I now ask what biaxial strain in the (11-20) plane brings the volume per atom of Y2NiRu3 (R-3m) to 16.896 Å³, allowing a tolerance of 0.020 Å³. To find out, I carried out a series of PBEsol calculations in GPAW. The available data are limited to the settings 0, +1, +2 and +3 %.

A first calculation at 0 % yields 16.582 Å³.

The value so far is too low. Since stretching a crystal usually gives it more volume, I move to +2 %, which gives 16.887 Å³.

That is close enough to 16.896 Å³, and the search is complete.